Which of these 12 crystals that contain palladium has a bulk modulus of 176.5 GPa, give or take 5.0 GPa? We work through them one by one with PBE runs in Quantum ESPRESSO 7.5. Each candidate's formation energy is known from previous calculations and listed below.

```
candidate           formation energy (eV/atom)
PdPt3 (Cu3Au type)                     -0.0223
AuPdSn (I4/mmm)                        -0.3030
PdPtS2 (P2/m)                          -0.3987
NiPd (P-3m1)                            0.0796
BePdF6 (R-3)                           -1.8429
CaPdBr6 (R-3)                          -0.9220
FePd3 (Cu3Au type)                     -0.1147
ScZnAlPd (F-43m)                       -0.6619
Fe3Pd (Cu3Au type)                      0.0559
InPd (CsCl type)                       -0.4933
Au3Pd (Cu3Au type)                     -0.0747
CaPd (CsCl type)                       -0.6589
```

In earlier results for crystals that contain palladium, those with a higher formation energy mostly showed a higher bulk modulus. So we lean on the formation energy when choosing.

The first run is Fe3Pd, giving 160.1 GPa.

Too low, so we chose NiPd, with a higher formation energy of 0.0796 eV/atom. It gives 177.8 GPa.

So this crystal is the one the search was after. Done after two runs.